Locating a chosen minimum direct gap among crystals of three elements

The search concerns 11 crystals of three elements, and the goal is a minimum direct gap of 2.14 eV, within 0.10 eV. With AM05 in SIESTA 5.4.2, the candidates are calculated one at a time. For the structures themselves, a prior relaxation with PBEsol was used. As a guide, the known mean atomic mass of each candidate is collected in the table that follows.

```
candidate	structure	mean atomic mass (u)
Sr3ReH7	P6_3/mmc	41.5
Mg2GeO4	spinel	26.5
Si2CO6	C2	18.2
Sc2InN3	P4/mmm	41.1
Rb2Pd3Se4	Fddd	89.6
Zr3Si3N8	R3	33.6
W3MoO12	P4	52.5
CdAs2O6	P-31m	39.8
WMoO6	P4cc	47.0
SiGeO4	P2	27.5
ZnCdSe2	R3m	83.9
```

Within crystals of three elements, earlier results show the minimum direct gap mostly falling as the mean atomic mass rises, so that a higher mean atomic mass points to a smaller minimum direct gap. This guides the selection.

A first calculation, for ZnCdSe2, yields a minimum direct gap of 0.89 eV.

This is too low, so a crystal with a lower mean atomic mass comes next: W3MoO12, with 52.5 u. It gives 0.58 eV.

The result for W3MoO12 moved away from the target, against the rule of thumb, so the mean atomic mass is evidently not all that counts. The search therefore continues. Being too low, the value points to a lower mean atomic mass. Accordingly, Zr3Si3N8 (33.6 u) is calculated next, giving 2.38 eV.

Drawing a straight line through the last two points, one expects the target at a mean atomic mass of roughly 36.1 u. The nearest remaining crystal is CdAs2O6, with 39.8 u, which yields 2.21 eV.

Thus CdAs2O6 is the crystal sought, with a value of 2.21 eV, found after four runs.